## Finding the biaxial strain in the (100) plane at which YSc2In2N5 (Immm) has the desired density

This search concerns YSc2In2N5 (Immm): which biaxial strain in the (100) plane brings its density to 6.534 g/cm³, within 0.020 g/cm³? Each run is a calculation with PBEsol in VASP 6.6.1. The runs are restricted to the settings -2, -1, 0, +1 and +2 %. Intermediate values cannot be computed.

The first run, at 0 %, gives 6.403 g/cm³.
The value obtained is too low. Physically, stretching a crystal usually lowers its density. The search accordingly proceeds to -2 %, with a result of 6.593 g/cm³.
From a straight line through the last two points, about -1.4 % is expected to meet the target. The nearest setting is -1 %, and it gives 6.498 g/cm³.
The settings -2 % and -1 % are adjacent, and the target, 6.534 g/cm³, falls between their results. Neither lies within the tolerance, so the search ends without a match. The nearest result is that of -1 %, 6.498 g/cm³. Linear interpolation places the target at about -1.4 %.